**Target elastic constant C44 within crystals that contain niobium**

Among 13 crystals that contain niobium, one with an elastic constant C44 of 90.21 GPa within 7.00 GPa is sought. PET-OMat-S calculations in UPET, one candidate at a time.

Known formation energies of the candidates, taken from earlier calculations, are listed below.

```
candidate            formation energy (eV/atom)
NbW2CN2 (P-6m2)                         -0.5865
Nb3Al5 (P4/mmm)                         -0.3028
Nb2CrCo3 (P6_3/mmc)                     -0.1532
Ta2NbSiC2 (I4mm)                        -0.3220
Ta2NbMoP4 (P3m1)                        -0.8639
HfTaNbC3 (I4mm)                         -0.7400
TaNbSe8 (P422)                          -0.5269
TiNbMoC2 (R3m)                          -0.5288
NbMo5N6 (P-3m1)                         -0.5588
NbCu (NiAs type)                         0.5831
Zr3Nb2Al (R32)                           0.0316
ZrTi3NbN5 (I4mm)                        -1.5805
NbZn2Ni9 (P4/mmm)                       -0.1956
```

For crystals that contain niobium, earlier results link a higher formation energy mostly to a lower elastic constant C44. The choice of candidates follows this.

The first candidate, HfTaNbC3, gives 149.30 GPa.

Above the target, so a higher formation energy is tried next. Ta2NbSiC2, at -0.3220 eV/atom, gives 52.18 GPa.

By a straight line through the last two results, the target lies near a formation energy of -0.4857 eV/atom. TaNbSe8, at -0.5269 eV/atom, comes nearest and gives 28.92 GPa.

Against the rule of thumb, the result for TaNbSe8 moved away from the target. Formation energy alone does not decide it. Search continues. Since the target is undershot, the next candidate is NbMo5N6, whose formation energy is lower at -0.5588 eV/atom, and it returns 265.95 GPa.

The result is too high, which points to a higher formation energy. The next candidate is therefore TiNbMoC2, with a formation energy of -0.5288 eV/atom, and it gives 87.62 GPa.

Match found after five runs: this crystal meets 90.21 GPa within tolerance.